Goal: among 13 crystals that contain sodium, find one whose longitudinal speed of sound is 3.07 km/s within 0.10 km/s. Calculations use PBE in VASP, one crystal at a time.

For each candidate, the mean nearest-neighbour distance is known from earlier calculations:

```json
[
  {"candidate": "NaLi3Br4", "structure": "Pm-3m", "mean nearest-neighbour distance (Å)": 2.835},
  {"candidate": "Na2O", "structure": "antifluorite", "mean nearest-neighbour distance (Å)": 2.422},
  {"candidate": "NaLaSO", "structure": "P4/nmm", "mean nearest-neighbour distance (Å)": 2.568},
  {"candidate": "NaLaTi2O6", "structure": "Fm-3m", "mean nearest-neighbour distance (Å)": 2.111},
  {"candidate": "NaTiAgWO6", "structure": "R3", "mean nearest-neighbour distance (Å)": 1.975},
  {"candidate": "NaMgSb", "structure": "P4/nmm", "mean nearest-neighbour distance (Å)": 3.010},
  {"candidate": "Na6SbPS8", "structure": "P-4", "mean nearest-neighbour distance (Å)": 2.480},
  {"candidate": "Na3Ag2Cl5", "structure": "C2/m", "mean nearest-neighbour distance (Å)": 2.815},
  {"candidate": "NaLiBi2O6", "structure": "R3", "mean nearest-neighbour distance (Å)": 2.119},
  {"candidate": "NaLiTa2O6", "structure": "P4/mmm", "mean nearest-neighbour distance (Å)": 2.147},
  {"candidate": "KNa3Te2", "structure": "P-4m2", "mean nearest-neighbour distance (Å)": 3.258},
  {"candidate": "Na2NiF6", "structure": "Fm-3m", "mean nearest-neighbour distance (Å)": 2.005},
  {"candidate": "NaLiCu2O4", "structure": "P-1", "mean nearest-neighbour distance (Å)": 1.946}
]
```

In crystals that contain sodium, a lower longitudinal speed of sound mostly goes with a larger mean nearest-neighbour distance, according to earlier results. This guides the search.

1. For NaLaTi2O6, the first candidate, the longitudinal speed of sound is 7.97 km/s.
2. This is too high, so we pick a crystal with a larger mean nearest-neighbour distance: KNa3Te2, at 3.258 Å. It gives 3.09 km/s.

This crystal fits, and the search is done after two runs.